## Worked example: which strain along [0001] under uniaxial stress yields the wanted volume per atom for Li4Mg2SnPb (R-3m)

Our target is a volume per atom of 19.74 Å³ for Li4Mg2SnPb (R-3m), with a tolerance of 0.05 Å³. The quantity to vary is the strain along [0001] under uniaxial stress. Calculations are done with PBE in GPAW. The calculations are limited to the settings -3, -1.5, 0, +1.5 and +3 %.

A first calculation at 0 % yields 19.21 Å³.

The value so far is too low. We know that stretching a crystal usually gives it more volume. This tells us which side to search. The next setting is +3 %, and it gives 19.73 Å³.

The tolerance is met. The search took two runs.